The goal is a formation energy of −2.33 eV/atom, with a tolerance of 0.10 eV/atom, among 13 crystals that contain magnesium. We work through them one by one with PBEsol calculations in VASP. Earlier calculations give us the mean nearest-neighbour distance for each candidate. They are collected here:

| candidate | mean nearest-neighbour distance (Å) |
|---|---|
| Mg5Pb (R32) | 3.1855 |
| Mg3SbAsP4 (P-43m) | 2.5506 |
| MgGaInSnN4 (Pm) | 2.0193 |
| MgSc2ZrO6 (P4/mmm) | 2.1131 |
| Mg6SbAsP2 (C2/m) | 2.6100 |
| Mg5Al3 (Amm2) | 2.9826 |
| CaMg5GeSnO2 (Amm2) | 2.3210 |
| MgZnCl4 (Pc) | 2.2780 |
| MgZnCd2Se4 (P3m1) | 2.5478 |
| MgO (rock salt) | 2.1049 |
| LiMg2AlSe4 (I-42m) | 2.4598 |
| MgCr2O4 (I4_1/amd) | 1.9649 |
| Mg2ZnHgS4 (P4mm) | 2.5445 |

Among crystals that contain magnesium, a larger mean nearest-neighbour distance has mostly gone with a higher formation energy in earlier results, so we can use the mean nearest-neighbour distance as a guide. For the first run we take Mg6SbAsP2 and get −0.40 eV/atom. The value is above the target, so we move to MgCr2O4, with its smaller mean nearest-neighbour distance of 1.9649 Å. It gives −2.28 eV/atom. That meets the target of −2.33 eV/atom within the tolerance, so this crystal is the answer. The search took two runs.